Search among crystals that contain indium for a prescribed minimum direct gap

The search covers 16 crystals that contain indium, with the aim of finding a minimum direct gap of 3.60 eV (tolerance 0.09 eV). Candidates were calculated one after another with PBE+D3 in SIESTA. All crystal structures were relaxed beforehand with PBE. The mean atomic mass of each candidate, known beforehand, is listed below.

```json
[
  {"candidate": "GaInAsP (P3m1)", "mean atomic mass (u)": 72.6},
  {"candidate": "InBSbP (P3m1)", "mean atomic mass (u)": 69.6},
  {"candidate": "AlGaInAs3 (Cm)", "mean atomic mass (u)": 72.7},
  {"candidate": "In2Si2O7 (C2/m)", "mean atomic mass (u)": 36.2},
  {"candidate": "Al3InO6 (R3)", "mean atomic mass (u)": 29.2},
  {"candidate": "Al3GaIn2N6 (Cm)", "mean atomic mass (u)": 38.7},
  {"candidate": "AlIn4P5 (Imm2)", "mean atomic mass (u)": 64.1},
  {"candidate": "AlInO3 (R3c)", "mean atomic mass (u)": 38.0},
  {"candidate": "AlInCdO4 (R3m)", "mean atomic mass (u)": 45.5},
  {"candidate": "AlInO3 (Cc)", "mean atomic mass (u)": 38.0},
  {"candidate": "AlGaIn2O6 (R3)", "mean atomic mass (u)": 42.2},
  {"candidate": "GaIn2P3 (I-4m2)", "mean atomic mass (u)": 65.4},
  {"candidate": "In2O3 (R-3c)", "mean atomic mass (u)": 55.5},
  {"candidate": "AlGaIn2Se6 (Cm)", "mean atomic mass (u)": 80.0},
  {"candidate": "AlGaIn2O6 (Cm)", "mean atomic mass (u)": 42.2},
  {"candidate": "Cs2InCuBr6 (I4/mmm)", "mean atomic mass (u)": 92.4}
]
```

Earlier results for crystals that contain indium show that those with a higher mean atomic mass mostly have a smaller minimum direct gap. This trend guided the choice of candidates.

The calculation for AlGaIn2O6 (R3), taken first, yields 1.93 eV. Since the value falls short of the target, Al3InO6 was taken next because of its lower mean atomic mass of 29.2 u. The result is 3.59 eV. This crystal is the one sought, and the search ends after two runs.